### Finding the strain along [110] under uniaxial stress at which ReTeS (F-43m) reaches a given transverse strain

I looked for the strain along [110] under uniaxial stress at which the transverse strain of ReTeS (F-43m) comes to 0.4 %, within 0.1 %, using PBEsol in the unnamed code. The setup allows runs at -3, -1.5, +1.5 and +3 % and at no other settings.

At +3 %, the first run gives -0.8 %. The value so far is too low. Since a crystal that is stretched in one direction usually shrinks across it, the next run was -1.5 %, which gave 0.4 %. The result is within the tolerance. The search is finished after two runs.